**On the biaxial strain in the (001) plane required for a given volume per atom of Zr3HfO8 (Amm2)**

For Zr3HfO8 (Amm2), the biaxial strain in the (001) plane is sought at which the volume per atom equals 11.15 Å³ within a tolerance of 0.03 Å³. The calculations are done with PBEsol in VASP. Runs are possible at -1.5, -0.75, 0, +0.75 and +1.5 %, and at no intermediate or other setting.

A first run is made at 0 %. It gives 11.02 Å³. The current value is too low. It is known that stretching a crystal usually gives it more volume, so the search continues with +1.5 %, which yields 11.29 Å³. A linear estimate from the last two results places the target at about +0.72 %. The closest setting available, +0.75 %, gives 11.16 Å³. The result agrees with the target of 11.15 Å³ within the tolerance, so the search is complete after three runs.

All of the runs discussed above appear in the following table, in chronological order.

| strain (%) | volume per atom (Å³) |
|---|---|
| 0 | 11.02 |
| 1.5 | 11.29 |
| 0.75 | 11.16 |